Calculations with PBE in the unnamed plane-wave code tell us at which biaxial strain in the (0001) plane the maximum zone-centre phonon frequency without LO shift of LaY4N5 (R-3m) equals 516.1 cm⁻¹ within 2.0 cm⁻¹. Only the settings -1, 0, +1 and +2 % are available for a run, and the search stays within them.

The search begins at +2 %, which gives 509.8 cm⁻¹. The search starts at the end of the available range, but the value there is too low. As a result, every remaining candidate lies on one side, and +1 % comes next. It yields 520.0 cm⁻¹. The target of 516.1 cm⁻¹ lies between the results for +1 % and +2 %, two neighbouring settings, but neither result falls within the tolerance. The closest is +1 %, with 520.0 cm⁻¹. A straight line between the two results reaches the target at about +1.4 %.